# Sc5C3N (P6_3mc): setting the lattice parameter a by pressure

For Sc5C3N (P6_3mc), runs with MACE-MPA-0 in MACE search for the pressure that brings the lattice parameter a to 3.691 Å, within 0.002 Å. Runs are possible only at 0, 1.5, 3 and 6 GPa.

A first calculation at 1.5 GPa returns 3.702 Å. So far the result is too high. Because pressure usually shortens the lattice parameters, the search turns to 6 GPa. The run there gives 3.672 Å. By a linear estimate, the target lies at about 3.2 GPa. Running at the nearest setting, 3 GPa, yields 3.692 Å. The target of 3.691 Å is met within the tolerance, and the search is complete after three runs.